Among 10 crystals of space group R3m, the workflow seeks one with a band gap within 0.10 eV of 2.39 eV, calculating the band gap with HLE16 in VASP 6.6.1 for one candidate at a time. Crystal structures come from a prior relaxation with r2SCAN. Candidates and their known mean atomic mass:

\begin{tabular}{lr}
\hline
candidate & mean atomic mass (u) \\
\hline
In5As3P2 & 86.08 \\
In4SbAs2P & 95.23 \\
Al2Ga3P5 & 41.80 \\
Al5As3P2 & 42.16 \\
Al2Ga3As5 & 63.77 \\
Ga4SbAs2P & 72.68 \\
Ga5As3P2 & 63.53 \\
Al2Ga3N5 & 33.32 \\
Al4SbAs2P & 51.31 \\
Al2Ga3Sb5 & 87.19 \\
\hline
\end{tabular}

Earlier results for crystals of space group R3m indicate that those with a higher mean atomic mass mostly have a smaller band gap, and the search uses this. First, Al2Ga3N5 is calculated. Its band gap is 3.26 eV. To lower the result, Al4SbAs2P is tried, with a higher mean atomic mass of 51.31 u. It gives 1.12 eV. The linear estimate from the last two results is a mean atomic mass of about 40.63 u. The closest candidate left is Al2Ga3P5, at 41.80 u, which gives 2.44 eV. With this crystal the target 2.39 eV is met, and the search ends after three runs.